Goal of this search: a volume per atom of 11.114 Å³ for MnAlCoSi (F-43m), with a tolerance of 0.007 Å³. The setting varied is strain along [111] under uniaxial stress. Calculations use vdW-DF-C09 in SIESTA. Each run must use one of the listed settings. These are -0.75, 0, +0.75 and +1.5 %.

First try: -0.75 %. This gives 11.029 Å³. We know that stretching a crystal usually gives it more volume. The current value is too low. This points to 0 % as the next setting. The result is 11.072 Å³. Next comes a linear estimate. The last two runs point to about +0.73 %. At +0.75 %, the closest setting, the result is 11.116 Å³. It meets the tolerance. In total the search took three runs.